At which biaxial strain in the (10-10) plane does the density of states near the Fermi level of Zr (hcp) reach 1.09 states/eV per atom, within 0.01 states/eV per atom? Calculations with LDA in FLEUR answer this. The geometry of each crystal was taken from a previous relaxation with PBE. Runs are possible at 0, +1, +2 and +3 % and at no other setting.

The search begins with a run at 0 %, which gives 1.07 states/eV per atom. Next comes +1 %, which gives 1.09 states/eV per atom. It is chosen because the first run, made at the extreme setting, gave a value that was too low, so only settings on the opposite side are left to try. This meets the target: at +1 % we obtain 1.09 states/eV per atom, after two runs in total.